One of 14 crystals of space group Pm is wanted with a formation energy of -2.26 eV/atom, within 0.09 eV/atom. Candidates are calculated one at a time with LDA, using VASP 6.6.1.

The mean atomic mass of all candidates is already available and is shown below.

```
candidate	mean atomic mass (u)
Ni2Cu3Ag	69.32
Ni2PdIrGe4	88.32
Cu5AgSn2	82.88
Mg3Zn5O8	32.99
TaVSe5	89.54
AlGaAsP	50.65
ZrHfTi2Si4	59.72
TaNbV2O8	41.98
Al2In8Sb3AsP6	79.93
Hf3Ge3N8	61.82
In7BAs2P6	71.89
TiNi2PtSi4	59.08
MgZnCd4S6	60.97
AlGaSbAs	73.35
```

In earlier calculations on crystals of space group Pm, a higher mean atomic mass has mostly been accompanied by a higher formation energy, which gives the search a sensible direction.

The search starts with Ni2PdIrGe4, which gives -0.41 eV/atom.

Being too high, the result points towards a lower mean atomic mass, so AlGaAsP is tried next. Its mean atomic mass is 50.65 u, and it yields -0.44 eV/atom.

The value lies above the target. A lower mean atomic mass is needed, and Mg3Zn5O8, with 32.99 u, gives -2.20 eV/atom.

This is within the tolerance of the target value, so this crystal is the answer.